Finding the biaxial strain in the (100) plane that gives W2MoO9 (Cmmm) the wanted volume per atom

What we want is the biaxial strain in the (100) plane at which W2MoO9 (Cmmm) has a volume per atom of 15.216 Å³, give or take 0.080 Å³. To find it, we run MACE-MPA-0 calculations in MACE. The runs available to us cover -3, -1.5, 0, +1.5 and +3 %, and nothing in between.

We start at 0 % and get 15.636 Å³.

So far the result is too high. We know that stretching a crystal usually gives it more volume. That points us to -1.5 %, which comes out at 15.252 Å³. That is within the tolerance, so we stop.